**Selecting from crystals that contain tantalum by their elastic constants C44**

This section searches 10 crystals that contain tantalum for one with an elastic constant C44 of 58.5 GPa, to within 6.0 GPa. Candidates are calculated one at a time with PBE in VASP 6.6.1.

Earlier calculations provide the volume per atom of each candidate, and the table below summarises them.

```
candidate  structure  volume per atom (Å³)
TaCdSe2        P-6m2                24.061
TiTaCN        P4/mmm                10.465
TaCoRu2       P4/mmm                13.921
TaNbAsP         P3m1                16.792
TaP           I4_1md                15.888
Ta2Cu         P4/mmm                18.108
TaN           I4_1md                10.948
Ta7Nb          Im-3m                18.281
TaAlFe2      Heusler                12.877
TaNb       CsCl type                18.202
```

Among crystals that contain tantalum, earlier results show that those with a larger volume per atom mostly have a lower elastic constant C44. This trend guided the choice of candidates. The first calculation is made for TaNbAsP and gives 180.6 GPa. The value exceeds the target, and the search therefore moves to a larger volume per atom. For Ta7Nb, with a volume per atom of 18.281 Å³, the result is 66.1 GPa. As this is above the target, the next candidate is TaCdSe2, whose volume per atom of 24.061 Å³ is larger. Its calculation yields 6.0 GPa. After three runs, the search stops here. The volume per atom of the wanted crystal should lie between 18.281 Å³ and 24.061 Å³, as follows from the results gathered so far and from the rule used to guide the search. No untried candidate has a volume per atom in this range, and the nearest value found was 66.1 GPa for Ta7Nb.